# Finding a crystal with a set minimum optical phonon frequency among crystals of the Cu3Au type

To find the crystal among 10 crystals of the Cu3Au type whose minimum optical phonon frequency is 148 cm⁻¹, within 5 cm⁻¹, the candidates were calculated one by one with SIESTA at the WC level.

Earlier calculations provide the volume per atom of all the candidates, and these values are collected in the following table.

| candidate | volume per atom (Å³) |
|---|---|
| LaIn3 | 26.32 |
| TiZn3 | 14.16 |
| CaIn3 | 25.25 |
| Li3Ti | 17.54 |
| BaIn3 | 30.15 |
| NiAu3 | 15.54 |
| Ag3Sn | 18.48 |
| Ni3Ru | 11.20 |
| Ni3Si | 10.49 |
| SrIn3 | 27.45 |

Among crystals of the Cu3Au type, previous results suggest that when the volume per atom is larger, the minimum optical phonon frequency is mostly lower, so this relation was used to select candidates. The first candidate is Ni3Si, whose minimum optical phonon frequency comes out as 201 cm⁻¹. The result is too high, which points to a larger volume per atom. The next candidate is therefore Li3Ti, with a volume per atom of 17.54 Å³, and it gives 187 cm⁻¹. Because the last result is too high, CaIn3 was taken next, as its volume per atom of 25.25 Å³ is larger, and the calculation gives 74 cm⁻¹. A straight line through the last two results puts the target at a volume per atom of about 20.20 Å³. Of the remaining candidates, Ag3Sn comes closest with 18.48 Å³, and it gives 96 cm⁻¹. This brings the search to an end without a result. The computed values and the rule behind the search point to a volume per atom from 17.54 Å³ to 18.48 Å³ for the crystal we want, and the list of untried candidates contains nothing in that window. The closest we came was Li3Ti, at 187 cm⁻¹.